We run VASP with r2SCAN at several values of the biaxial strain in the (010) plane until the strain normal to the plane of Ti3CN2 (Immm) lies within 0.100 % of 0.593 %. Runs are possible only at -2.4, -1.2, +1.2 and +2.4 %, and the search therefore stays within this set.

We begin with a run at +2.4 %. It gives -0.981 %. The current value is too low. Since a crystal that is stretched in a plane usually gets thinner across it, the search moves to +1.2 %, which gives -0.490 %. The last two runs define a line that meets the target at roughly -1.4 %. We take the nearest setting, -1.2 %, and get 0.530 %. This lies within the tolerance, and the search ends after three runs.